Aim: find which of 13 crystals with the Heusler structure has an elastic constant C44 of 134.41 GPa, within 4.00 GPa. The elastic constant C44 is calculated with PBE in the unnamed plane-wave code, one candidate at a time. For each candidate, earlier calculations provide the formation energy. These values are listed below.

```json
[
  {"candidate": "FeCo2Si", "formation energy (eV/atom)": -0.35},
  {"candidate": "Al2CoNi", "formation energy (eV/atom)": -0.60},
  {"candidate": "MnCo2Si", "formation energy (eV/atom)": -0.44},
  {"candidate": "VCo2Si", "formation energy (eV/atom)": -0.43},
  {"candidate": "Ni2AgSn", "formation energy (eV/atom)": -0.04},
  {"candidate": "Zn2RhRu", "formation energy (eV/atom)": -0.07},
  {"candidate": "LiAl2Co", "formation energy (eV/atom)": -0.38},
  {"candidate": "ZnCd2Ag", "formation energy (eV/atom)": 0.04},
  {"candidate": "ZnCu2Ag", "formation energy (eV/atom)": 0.03},
  {"candidate": "MnAg2Sn", "formation energy (eV/atom)": 0.16},
  {"candidate": "TiAlRu2", "formation energy (eV/atom)": -0.74},
  {"candidate": "TiMn2Mo", "formation energy (eV/atom)": -0.22},
  {"candidate": "TiAl2Ni", "formation energy (eV/atom)": -0.32}
]
```

Among crystals with the Heusler structure, a higher formation energy mostly goes with a lower elastic constant C44, according to earlier results. We use this to choose the next candidate.

1. The search starts with Zn2RhRu. Result: 110.91 GPa.
2. Too low. So the next candidate has a lower formation energy. This is TiMn2Mo, at -0.22 eV/atom. Result: 82.35 GPa.
3. TiMn2Mo moved the value away from the target, against the rule of thumb. The formation energy alone does not decide the result. The search continues. With the last value too low, MnCo2Si is taken next, as its formation energy (-0.44 eV/atom) is lower. The calculation yields 144.83 GPa.
4. A straight line through the last two results puts the target at a formation energy of about -0.40 eV/atom. Of the candidates left, LiAl2Co comes nearest with -0.38 eV/atom, and it gives 104.62 GPa.
5. A straight line through the last two results puts the target at a formation energy of about -0.42 eV/atom. Closest among those left is VCo2Si (-0.43 eV/atom), which gives 134.01 GPa.

This is the crystal we were looking for. No further candidate is needed.